Finding the biaxial strain in the (0001) plane that gives Ga4C3 (R-3m) a chosen strain normal to the plane

This search uses r2SCAN in the unnamed plane-wave code to find the biaxial strain in the (0001) plane at which Ga4C3 (R-3m) reaches a strain normal to the plane of −0.31 % within 0.07 %. The available settings are -1.6, -0.8, +0.8 and +1.6 %. Any answer therefore has to be one of these values.

A first run at −0.8 % returns 0.36 %. The result so far is too high. Since a crystal that is stretched in a plane usually gets thinner across it, the next setting should lie on the side that corrects this, so we ran +1.6 %, which gave −0.70 %.

A straight line through the last two runs reaches the target at about +0.72 %. The nearest available setting is +0.8 %, which gives −0.35 %. That is close enough to the target of −0.31 %, and no further runs were needed. In total the search took three runs.

For reference, all of these runs are collected in the following table, in the order they were carried out.

| strain (%) | normal strain (%) |
|---|---|
| −0.8 | 0.36 |
| 1.6 | −0.70 |
| 0.8 | −0.35 |